The target is a band gap of 3.465 eV for BaSeO4 (F-43m), with a tolerance of 0.008 eV. The setting varied is pressure. Each run is a WC calculation in SIESTA. Before these calculations, each structure had been relaxed with PBEsol. The settings that can be computed are 0, 2.5, 5, 7.5 and 10 GPa.

At 0 GPa, the first result is 3.345 eV. The search began at the end of the range. That first value was too low. So the remaining settings all lie on one side. Next comes 2.5 GPa, which gives 3.387 eV. The next setting comes from a straight line through the last two runs, which gives about 7.1 GPa. The nearest available choice is 7.5 GPa. The run there gives 3.469 eV. This lies close enough to the target of 3.465 eV. The search stops after three runs.